The mean nearest-neighbour distance of Rb4TiPtF12 (P-3m1) as a function of biaxial strain in the (0001) plane

A series of PET-MAD-S 1.6 calculations in UPET was undertaken to establish the biaxial strain in the (0001) plane at which the mean nearest-neighbour distance of Rb4TiPtF12 (P-3m1) lies within 0.0005 Å of 2.1356 Å. Runs are possible at -2.4, -1.6, -0.8 and 0 % and at no other settings.

The initial run was made at 0 % and produced 2.1426 Å. It is established that stretching a crystal usually moves its atoms apart. Given that the value so far is too high, the next setting to examine is -0.8 %, and its result is 2.1394 Å.

A straight line through the last two runs reaches the target at about -1.75 %. The nearest available setting is -1.6 %, which gave 2.1357 Å. This lies within the tolerance of the target, and the search is concluded after three runs.